We sought the shear strain between [0001] and [11-20] at which CdSe (wurtzite) had a band gap of 1.50 eV, within 0.01 eV, and answered the question with HSE06 in the unnamed code. Only the settings 0, +2.25, +4.5 and +6.75 % were open to calculation.

A first run was made at 0 %. It gave 1.53 eV. The first run used the extreme setting at one end of the available range, and its value was already too high. Only settings on one side of it could therefore bring the value down, and the next run used +4.5 %, which gave 1.46 eV. By a linear estimate through the last two points, the target lay at about +1.9 %. At +2.25 %, the nearest setting that could be used, the result was 1.50 eV. It fell within the tolerance, so the search stopped at this point.